We want a crystal with an ionisation energy of 4.77 eV, to within 0.04 eV, from a list of 8 films that contain selenium. The calculations, with PW91 in PySCF, go one candidate at a time. Before these calculations, each structure was relaxed with another method, PBEsol.

Previous calculations have established the band gap of every candidate. These values are collected in the following table.

```
candidate        crystal structure                    film  band gap (eV)
CdPbSe2(11-20)                R-3m                   8.3 Å          1.007
SnSe2(110)                   I-42d                  10.2 Å          1.112
GeSnTeSe(010)                  R3m                   8.4 Å          0.617
Sn3Te2Se(10-10)              P-3m1                  15.1 Å          0.151
Cd2TeSe(110)                     –  9 Å, Te at the surface          1.358
Hg2SeS(11-20)                 P3m1                   6.4 Å          1.345
Cd2SeS(110)                      –   9 Å, S at the surface          1.463
CdSe(110)                        –  9 Å, Se at the surface          1.479
```

In earlier results for films that contain selenium, the band gap and the ionisation energy have mostly risen together, so that a larger band gap meant a higher ionisation energy. The search follows this trend.

For Cd2SeS(110), tried first, the ionisation energy is 5.82 eV. The result is above the target. Turning to a crystal with a smaller band gap, we pick GeSnTeSe(010) (0.617 eV) and get 4.75 eV. The value now falls within the accepted range around the target, so this is the crystal the search was after.